### Search of films that contain indium for a crystal of given electron affinity

Which of 10 films that contain indium has an electron affinity of 4.66 eV, within 0.05 eV? I calculate the electron affinity one candidate at a time with r2SCAN+rVV10 in the unnamed plane-wave code. I used structures that had already been relaxed with r2SCAN. Earlier calculations supply the following band gaps for the candidates.

| candidate | crystal structure | film | band gap (eV) |
|---|---|---|---|
| In3P2N(11-20) | P3m1 | 7.9 Å | 0.9 |
| Al2GaIn2As5(11-20) | R3m | 8.3 Å | 1.5 |
| Al2In3As5(11-20) | R3m | 6.3 Å | 0.7 |
| GaInAg2Se4(100) | I-4 | 15.0 Å | 0.7 |
| CrIn2TeO8(010) | Cmmm | 6.9 Å | 0.4 |
| AlInP2(11-20) | R3m | 4.0 Å | 2.4 |
| GaIn3P4(010) | Cm | 6.1 Å | 0.8 |
| AlGa2InSb4(11-20) | R3m | 11.0 Å | 0.8 |
| Ga2In3As5(11-20) | R3m | 8.4 Å | 1.3 |
| In5Sb2AsP2(11-20) | R3m | 8.7 Å | 1.2 |

I rely on a trend from earlier results for films that contain indium: those whose band gap is larger mostly have an electron affinity that is smaller. The search begins with GaInAg2Se4(100), with an electron affinity of 5.25 eV. Too high. I pick In5Sb2AsP2(11-20), with a larger band gap of 1.2 eV, and get 3.93 eV. A straight line through the last two results puts the target at a band gap of about 0.9 eV. Of those left, In3P2N(11-20) comes nearest (0.9 eV), and it gives 4.49 eV. Below the target, so the next candidate should have a smaller band gap. GaIn3P4(010), at 0.8 eV, gives 4.63 eV. It matches the target of 4.66 eV, and I stop after four runs.